Our question is this: which biaxial strain in the (001) plane brings the density of ScPO4 (I4_1/amd) to 3.581 g/cm³, to within 0.008 g/cm³? To find out, we run calculations with PBE in VASP. One practical point before we go on: calculations can be done only at -1, 0, +1 and +2 %.

The calculation at +2 % comes first and gives 3.482 g/cm³. Our result is too low, so we need to move the setting. We know that stretching a crystal usually lowers its density. That points us to 0 %, which gives 3.584 g/cm³. Good, that lies within the tolerance of the target value. The search ends here.